### Locating a target value of change in volume per atom among platinum-doped crystals

We sought, among 13 platinum-doped crystals, a crystal with a change in volume per atom of −1.1 %, within 0.1 %. The change in volume per atom was calculated for one candidate at a time with PBE in the unnamed code.

Each candidate's distance to the site's neighbours is already known from earlier calculations, and the values are tabulated as follows.

```json
[
  {"candidate": "HfFe2", "crystal structure": "cubic Laves", "defect": "Pt-doped, cell of 24 atoms", "mean distance to neighbours (Å)": 2.566},
  {"candidate": "LuCu5", "crystal structure": "F-43m", "defect": "Pt-doped, cell of 24 atoms", "mean distance to neighbours (Å)": 2.557},
  {"candidate": "Co3IrSi4", "crystal structure": "R3", "defect": "Pt-doped, cell of 32 atoms", "mean distance to neighbours (Å)": 2.634},
  {"candidate": "CaRh2", "crystal structure": "cubic Laves", "defect": "Pt-doped, cell of 24 atoms", "mean distance to neighbours (Å)": 2.701},
  {"candidate": "In2Au", "crystal structure": "antifluorite", "defect": "Pt-doped, cell of 24 atoms", "mean distance to neighbours (Å)": 2.819},
  {"candidate": "Ba2Hg3Pd7O14", "crystal structure": "C2/m", "defect": "Pt-doped, cell of 26 atoms", "mean distance to neighbours (Å)": 1.992},
  {"candidate": "Co3RuSi3Ge", "crystal structure": "R3", "defect": "Pt-doped, cell of 32 atoms", "mean distance to neighbours (Å)": 2.661},
  {"candidate": "Cu8Ag3AuSn4", "crystal structure": "Cm", "defect": "Pt-doped, cell of 32 atoms", "mean distance to neighbours (Å)": 2.816},
  {"candidate": "FeRuBi2O6", "crystal structure": "R3", "defect": "Pt-doped, cell of 40 atoms", "mean distance to neighbours (Å)": 2.063},
  {"candidate": "CoNiSi3Ge", "crystal structure": "R3m", "defect": "Pt-doped, cell of 24 atoms", "mean distance to neighbours (Å)": 2.490},
  {"candidate": "FeNi4", "crystal structure": "I4/m", "defect": "Pt-doped, cell of 30 atoms", "mean distance to neighbours (Å)": 2.565},
  {"candidate": "Al4CuIr", "crystal structure": "R-3m", "defect": "Pt-doped, cell of 24 atoms", "mean distance to neighbours (Å)": 2.570},
  {"candidate": "Al4CuRu", "crystal structure": "P4/nmm", "defect": "Pt-doped, cell of 24 atoms", "mean distance to neighbours (Å)": 2.577}
]
```

For platinum-doped crystals, earlier calculations indicate that the change in volume per atom is mostly smaller where the distance to the site's neighbours is larger. This relation informed the order in which candidates were examined.

1. The first candidate is Pt-doped FeRuBi2O6, for which the change in volume per atom comes out at 0.7 %.
2. Since the result is too high, a candidate with a larger distance to the site's neighbours was selected, namely Pt-doped CoNiSi3Ge (2.490 Å), which gives 2.8 %.
3. That Pt-doped CoNiSi3Ge lies further from the target than expected shows that the distance to the site's neighbours is not all that matters. As the result exceeds the target, we turned to Pt-doped In2Au, whose distance to the site's neighbours is larger (2.819 Å). The calculated value is −1.1 %.

The search thus ends with this crystal, whose value agrees with the target of −1.1 % within the tolerance.